# Finding the pressure that gives Al3Ni2 (P-3m1) a target Drude plasma energy

The Drude plasma energy of Al3Ni2 (P-3m1) should come to 5.540 eV, within 0.005 eV. Runs with PBEsol in VASP search for the pressure that gives it. Runs are possible only at 0, 2, 4 and 6 GPa.

At 0 GPa, the first run gives 5.436 eV. The opening run took the outermost setting and fell short of the target. This leaves a single direction open. Moving to 2 GPa gives 5.469 eV. The linear estimate from the last two runs is about 6.3 GPa, so the next run is at 6 GPa, the nearest setting: 5.543 eV. This is within tolerance of the target, so the search ends.